## Dependence of the volume per atom of HfO2 (Pbca) on the biaxial strain in the (100) plane

For HfO2 (Pbca), the biaxial strain in the (100) plane is varied until the calculated volume per atom equals 11.396 Å³ within 0.020 Å³. All runs use PBEsol in VASP 6.6.1. Calculations are available only at the settings -0.8, 0, +0.8 and +1.6 %.

The search begins at 0 %, where the result is 11.306 Å³. At this stage the value was too low. It is known that stretching a crystal usually gives it more volume. The search therefore turned to +0.8 %, and the result was 11.406 Å³. The result falls within the tolerance, which ends the search after two runs. Between the runs, an interpolated estimate gives about +0.720 % as the setting for exactly 11.396 Å³.